Using the unnamed code with PBE, we look for the share of La replaced by K at which the lattice parameter a of LaY (P3m1) comes to 3.6842 Å, to within 0.0008 Å. Runs are possible only at 0, 4.17, 7.14 and 12.5 %.

First run: 0 %, giving 3.6783 Å. Starting from an extreme setting gave a value that was too low. That leaves settings on one side only, and 7.14 % comes next, with a result of 3.6873 Å.

Following a straight line through the last two runs leads to about 4.7 %. At 4.17 %, nearest to that, the result is 3.6847 Å. This falls within the tolerance, so the search for 3.6842 Å ends with three runs.

Run log, in chronological order:

| share replaced (%) | a (Å) |
|---|---|
| 0 | 3.6783 |
| 7.14 | 3.6873 |
| 4.17 | 3.6847 |